## Searching among crystals that contain niobium for a given band gap

Here the search runs over 8 crystals that contain niobium. The aim is a band gap of 1.177 eV, within 0.030 eV, and each candidate is calculated separately with PBEsol+U in SIESTA. Earlier calculations give the volume per atom of every candidate. These values are collected in the following table.

```
candidate	structure	volume per atom (Å³)
NbVO5	Cm	13.021
TaNbO5	Cm	13.834
Nb2MoO8	Cmm2	13.936
TaNbO5	Pmm2	13.808
TaNbO5	I4mm	18.814
TaNbO5	Pmn2_1	13.854
TaNb2VO10	P1	13.370
Nb2O5	C2/c	11.958
```

For crystals that contain niobium, previous results indicate that the volume per atom and the band gap tend to move in opposite directions, those with a larger volume per atom mostly having a smaller band gap. We use this to pick candidates.

1. Starting with TaNbO5 (Cm), we find a band gap of 1.844 eV.
2. The result lies above the target. We therefore turn to a crystal with a larger volume per atom, namely TaNbO5 (I4mm) (18.814 Å³), and obtain 1.139 eV.
3. The result lies below the target. We therefore turn to a crystal with a smaller volume per atom, namely Nb2MoO8 (13.936 Å³), and obtain 1.157 eV.

This crystal satisfies the search, which ends here after three runs.